The band gap of crystals that contain arsenic: a search for a given value

To find a crystal among 11 crystals that contain arsenic with a band gap of 2.1 eV, within 0.1 eV, the candidates were calculated one by one with HSE12s, using VASP. The crystal structures had been relaxed with r2SCAN before these calculations were made. The mean atomic mass of each candidate was already known and is listed in the following table.

| candidate | structure | mean atomic mass (u) |
|---|---|---|
| In4Cu2AsPSe4 | C222 | 84.0 |
| Al4Cu2AsPSe4 | C222 | 54.7 |
| Ga2In2AsP3 | R3m | 67.1 |
| AlBSbAs | R3m | 58.6 |
| Hg2GeSnAs4 | I-4 | 111.5 |
| ZnBeSn2As4 | I-4 | 76.4 |
| GaInAsN | Pmc2_1 | 68.4 |
| BeSn2PbAs4 | I-4 | 94.2 |
| Ga3AsP2 | Imm2 | 57.7 |
| Ga4SbAs3 | Amm2 | 78.2 |
| Cu3AsSe4 | P-43m | 72.7 |

For crystals that contain arsenic, a higher mean atomic mass had mostly coincided with a smaller band gap in earlier results, so candidates were selected with this in mind.

The search began with BeSn2PbAs4, which gave 0.0 eV.

As the result lay below the target, Al4Cu2AsPSe4 was taken next for its lower mean atomic mass of 54.7 u, and it gave 2.1 eV.

This crystal therefore matched the target of 2.1 eV, and the search was complete after two runs.